# Dependence of the volume per atom of Li4CoF7 (F-43m) on biaxial strain in the (001) plane

Problem: find the biaxial strain in the (001) plane at which the volume per atom of Li4CoF7 (F-43m) reaches 12.08 Å³ within 0.01 Å³. The volume per atom is calculated with PET-OMat-S in UPET. Calculations are available only at the following settings: -0.75, 0, +0.75 and +1.5 %.

Run 1: at 0 %, result 12.14 Å³.

Present result: too high. Relevant relation: stretching a crystal usually gives it more volume. Next setting: −0.75 %. Result at −0.75 %: 12.08 Å³. With this result the target of 12.08 Å³ is reached within the tolerance, and the search stops.